To find the biaxial strain in the (11-20) plane at which MoS2 (P6_3/mmc) has a minimum direct gap of 1.685 eV, within 0.004 eV, a series of PBE+D3(BJ) calculations was run in GPAW 26.7.0. Runs can be performed at -1, 0, +1 and +2 %, and at no settings in between.

At +1 %, the first calculation gives a value of 1.657 eV. This is too low, and a single run does not show which direction to go, so a second run is made at -1 %. It gives 1.714 eV. A linear estimate from the last two results places the target near 0.0 %, so the next run is at 0 %, the closest available setting. It yields 1.686 eV. That value is close enough to the target of 1.685 eV, and no further runs are needed.